So for HfSi4GeO12 (C2), we're looking for the pressure where the lattice parameter b comes out at 4.720 Å, within 0.020 Å. The runs are PBEsol, done in VASP. We can't pick any setting we like. We can run at 0, 3, 6 and 9 GPa, and only there.

The first run is at 6 GPa, and it gives 4.622 Å.

So far the value is too low. We know that pressure usually shortens the lattice parameters. So the next setting is 0 GPa. It gives 4.909 Å.

Draw a straight line through the last two runs. It hits the target at about 4.0 GPa. The nearest setting we can use is 3 GPa. There we get 4.721 Å.

Close enough to 4.720 Å. We can stop.